Crystals of space group C2/m screened for minimum direct gap

Goal: find, among 15 crystals of space group C2/m, a crystal whose minimum direct gap is within 0.20 eV of 1.54 eV. The minimum direct gap of each candidate is calculated separately with PBE0@PBE in GPAW. All calculations used structures relaxed beforehand with PBEsol. The mean atomic mass of each candidate is known in advance:

| candidate | mean atomic mass (u) |
|---|---|
| Al5InN6 | 27.8 |
| Ga2In2SiO8 | 40.4 |
| Na2CdSnSe4 | 74.1 |
| Sr2MgTeO6 | 42.3 |
| NaTlSb2Te4 | 122.7 |
| Mg3ZnSe4 | 56.8 |
| Cs3I2Br | 122.1 |
| Mg2ZnO3 | 27.0 |
| Li2LaBiS4 | 61.3 |
| LiAu7O4 | 120.8 |
| Sr2CdTeO6 | 51.1 |
| Hf3SiO8 | 57.6 |
| Y2Si2O7 | 31.5 |
| LiBiO3 | 52.8 |
| In2Ge2O7 | 44.3 |

Earlier results show a trend for crystals of space group C2/m. Those whose mean atomic mass is higher mostly have a smaller minimum direct gap, and this guides the selection.

1. For Sr2CdTeO6, the first candidate, the minimum direct gap comes out at 3.99 eV.
2. The result exceeds the target. Moving to a higher mean atomic mass, we take LiAu7O4 (120.8 u), which gives 2.06 eV.
3. That is too high, so a crystal with a higher mean atomic mass comes next: NaTlSb2Te4, with a mean atomic mass of 122.7 u. It gives 1.54 eV.

The search therefore ends: this is the crystal sought.